## Search over pressure for the lattice parameter a of HgMo4Pb (C2/m)

Target: a lattice parameter a of 9.954 Å for HgMo4Pb (C2/m), within 0.010 Å. Setting varied: pressure. Method: PBEsol in VASP 6.6.1. The data set covers 0, 3, 6 and 12 GPa and no other settings.

At 0 GPa, the first run gives 10.038 Å.

The last value was too high. It is known that pressure usually shortens the lattice parameters. The next run therefore uses 6 GPa, and the result is 9.877 Å.

By a straight line through the last two points, the target lies at about 3.1 GPa. Nearest setting: 3 GPa. Result: 9.952 Å.

The target is met within the tolerance. The search ends after three runs.